### Target minimum direct gap of BaHfSi3O9 (P-6c2): scan over biaxial strain in the (0001) plane

Calculations with r2SCAN in VASP were run for BaHfSi3O9 (P-6c2) to find the biaxial strain in the (0001) plane giving a minimum direct gap of 5.41 eV, within 0.02 eV. Only the settings -0.8, 0, +0.8 and +1.6 % were accessible to the calculations.

A first run was made at 0 %. It gave 5.53 eV.
Because the value was too high and one run could not tell the direction, the next run was placed at -0.8 %. It gave 5.64 eV.
Drawing a straight line through the last two results gave about +0.87 % for the target. The run at +0.8 %, the nearest possible setting, gave 5.40 eV.
This was close enough to the target, and we stopped the search at that point.